**Finding the biaxial strain in the (100) plane that gives FeNi (P4/mmm) a desired minimum optical phonon frequency**

The question addressed here is at which biaxial strain in the (100) plane the minimum optical phonon frequency of FeNi (P4/mmm) reaches 189.0 cm⁻¹, within 2.0 cm⁻¹, and it is answered by PBEsol calculations in VASP 6.6.1. Calculations are available only at -1.5, 0, +1.5 and +3 %, so the answer can be given only in terms of these settings.

At 0 %, the initial run produces 212.0 cm⁻¹.

This is too high, and a single run does not show in which direction the setting should move, so a second run is made at +1.5 %, giving 200.3 cm⁻¹.

A linear estimate from the two latest runs gives about +2.9 % for the target, and the nearest available setting, +3 %, produces 188.1 cm⁻¹.

No further calculation is required, as this result already lies within the tolerance.